**Among crystals of four elements: a crystal with a specified effective hole mass**

One candidate at a time, the effective hole mass of 14 crystals of four elements is calculated with TASK in GPAW 26.7.0 until one comes to 4.3 mₑ within 0.1 mₑ. Before the calculations, the structures were relaxed using r2SCAN.

Below is the minimum direct gap of each candidate, taken from earlier calculations.

| candidate | structure | minimum direct gap (eV) |
|---|---|---|
| LiMg2InS4 | I-42m | 4.35 |
| Ba2HfTiO6 | Fm-3m | 3.31 |
| NbAlSi2O8 | I-4m2 | 4.36 |
| GaCuSiSe4 | I-4 | 2.42 |
| Ca2H3NO6 | P-62m | 4.42 |
| Zn4TeSe2S | Cm | 2.48 |
| Ba2TiPbO6 | Fm-3m | 2.25 |
| Cs2AgBiBr6 | Fm-3m | 3.28 |
| NaGa2CuTe4 | I-42m | 0.60 |
| InCu2BTe4 | I-4 | 1.39 |
| GaAgSiSe4 | I-4 | 3.10 |
| Zr2HfSiO8 | Immm | 3.98 |
| YGaIn2N4 | Pm | 1.61 |
| HfSi2PbO8 | Imm2 | 2.49 |

Among crystals of four elements, a larger minimum direct gap has mostly gone with a larger effective hole mass in earlier results. The choice follows this. Candidate one is NaGa2CuTe4: 0.4 mₑ. Too low, so the search moves to a larger minimum direct gap and takes Ca2H3NO6, with 4.42 eV. The result is 4.3 mₑ. Close enough to 4.3 mₑ, so this crystal is the one looked for.